Among 11 crystals that contain selenium, one with a density of 10.2 g/cm³, within 0.2 g/cm³, is sought. Calculations use PBEsol+D3(BJ) in VASP, for one candidate at a time.

The mean atomic mass of each candidate is already known. The table lists it.

| candidate | structure | mean atomic mass (u) |
|---|---|---|
| WMo3Se8 | Pmm2 | 92.0 |
| Ta2Se | P4/nmm | 147.0 |
| In3Se | Cu3Au type | 105.9 |
| TiSe | NiAs type | 63.4 |
| WSe2 | P6_3/mmc | 113.9 |
| YSe | rock salt | 83.9 |
| CdSe | zinc blende | 95.7 |
| SnSe2 | CdI2 type | 92.2 |
| TiSe | P4/nmm | 63.4 |
| InSe | P6_3/mmc | 96.9 |
| Sn3Se | Cu3Au type | 108.8 |

Earlier results for crystals that contain selenium show that those with a higher mean atomic mass mostly have a higher density. This guides the choice of candidate.

We start with Sn3Se. The calculated density is 7.5 g/cm³.

This lies below the target. We therefore try Ta2Se, whose mean atomic mass is higher, at 147.0 u. Its result is 14.1 g/cm³.

The result is too high. We turn to a lower mean atomic mass and choose WSe2 (113.9 u). It yields 10.1 g/cm³.

This is the crystal that was looked for. The search took three runs.